I looked for the biaxial strain in the (001) plane that brings the density of GaAlAs2 (P-4m2) to 4.63 g/cm³, within 0.01 g/cm³, using PET-OMAD-S in UPET. For reference, the setup only allows runs at -4.5, -3, -1.5 and 0 %.

First run: 0 %, giving 4.49 g/cm³.

The current value is too low, and stretching a crystal usually lowers its density. That makes -3 % the sensible next step. It gave 4.63 g/cm³.

That sits within the tolerance of the target, so no further runs are needed. Total: two runs.